We want a crystal among 12 crystals of space group P4/mmm that contain platinum whose Young's modulus is 103.3 GPa to within 5.0 GPa. Each candidate is calculated separately with SevenNet-l3i5 in SevenNet.

Known formation energies from earlier calculations, one per candidate:

```
candidate  formation energy (eV/atom)
FePd6Pt                        −0.009
MnNi6Pt                        −0.069
NiPtRu2                         0.112
Co2Ni5Pt                       −0.019
Fe2CoPt                        −0.193
Ta2CuPt                        −0.195
CoNiPt6                        −0.072
Al4Co3Pt                       −0.727
Ni3PtSi8                       −0.395
FeCo6Pt                        −0.054
NiPt2Sn                        −0.389
Mn2Ni5Pt                       −0.139
```

Earlier results for crystals of space group P4/mmm that contain platinum show that those with a higher formation energy mostly have a higher Young's modulus. This guides the choice.

The first calculation, for Ni3PtSi8, gives a Young's modulus of 63.7 GPa.

To raise the value, the next choice has a higher formation energy: Ta2CuPt, with −0.195 eV/atom, giving 100.4 GPa.

That matches the target of 103.3 GPa, and the search among the crystals stops here.